We look for the thickness of a film with (110) faces at which MnNi (P4/mmm) has a mean nearest-neighbour distance of 2.486 Å, within 0.001 Å, and run MACE-MPA-0 calculations in MACE to find it. Runs exist only at the following settings: 6.1, 8.2, 10.2 and 12.3 Å.

A first run at 6.1 Å returns 2.476 Å. A value that is too low at the outermost setting leaves only one direction open. The search therefore tries 8.2 Å next and obtains 2.479 Å. We keep the direction and extend the step to 12.3 Å, which returns 2.496 Å. The runs at 8.2 Å and 12.3 Å enclose the target. A run at 10.2 Å, between the two, yields 2.486 Å. The result is close enough to the target, and no further run is needed.